The aim of this part of the work was to locate the strain along [11-20] under uniaxial stress for which the volume per atom of SrIn2As2 (P6_3/mmc) equals 28.380 Å³ within a tolerance of 0.030 Å³. The calculations were carried out with r2SCAN in VASP. Since runs are possible only at -3.6, -2.4, -1.2 and 0 %, the answer is restricted to these values.

We began at 0 %, where the calculation yields 28.588 Å³. It is known that stretching a crystal usually gives it more volume. As the current result was too high, this pointed to -1.2 % as the next setting, and the run there gave 28.364 Å³. The result is thus within the tolerance, and the search concluded after two runs in total. If one interpolates between the runs, the target of exactly 28.380 Å³ is reached near -1.11 %.